Adjustment of share of Pb replaced by Sn to meet a mean nearest-neighbour distance specification for ZnCdPb3Se5 (Cm)

To find the share of Pb replaced by Sn that brings the mean nearest-neighbour distance of ZnCdPb3Se5 (Cm) to 2.7747 Å (within 0.0020 Å), a series of PBE calculations was run in VASP. Runs are available only at 0, 33.3, 66.7 and 100 %.

First, at 66.7 %: 2.7503 Å. Too low. With only one point the direction is unclear, so 0 % was tried next, giving 2.7755 Å. The result meets the target (2.7747 Å) within tolerance. Search complete. An exact value of 2.7747 Å would correspond to roughly 2.1 %, interpolated between runs.